At which biaxial strain in the (100) plane does the strain normal to the plane of Na2CoGeO4 (Pmn2_1) reach 1.587 %, within 0.100 %? We answer this with SevenNet-l3i5 calculations in SevenNet 0.13.0. The calculations are limited to a fixed set of settings, namely -2, -1, +1 and +2 %.

The search begins at +2 %, with a result of -1.266 %.

So far the value is too low. Since a crystal that is stretched in a plane usually gets thinner across it, the next run moves to the side that this points to, with +1 %, and gives -0.672 %.

A linear estimate from the last two results puts the target near -2.8 %. We therefore run at -2 %, the closest available setting, and obtain 1.533 %.

This meets the tolerance, and the search ends here, having taken three runs in total.